The question here is which biaxial strain in the (0001) plane gives NbMoSe3S (P3m1) a strain normal to the plane of 0.7 %, to within 0.1 %. Calculations with rev-vdW-DF2, run in CP2K, are used to answer it. Within this protocol, a run can be made at each of -3, -1.5, +1.5 and +3 %, and at no setting outside this list.

The first run, at -3 %, gives 1.4 %.

The present result is too high, and a crystal that is stretched in a plane usually gets thinner across it. This points to +1.5 % as the next setting. There the value comes out at -0.6 %.

Assuming a straight-line dependence through the last two runs, the target would be met at about -1.4 %. At -1.5 %, the nearest available setting, the result is 0.7 %.

That is within the tolerance, and no further run is needed.